Effect of share of La replaced by Y on the density of LaN (rock salt), with a target value in view

Question: what share of La replaced by Y gives LaN (rock salt) a density of 6.27 g/cm³, within 0.05 g/cm³? The runs below use PBEsol as implemented in Quantum ESPRESSO 7.5. Available settings: 0, 25, 50, 75 and 100 %. Calculations at other settings are not possible.

I start at 50 % and obtain 6.52 g/cm³. Too high so far. I probe 75 % to see which way the value moves, and obtain 6.26 g/cm³. With 6.26 g/cm³ at 75 %, the target of 6.27 g/cm³ is met, using two runs in all. By interpolation, the setting for exactly 6.27 g/cm³ is about 74.0 %.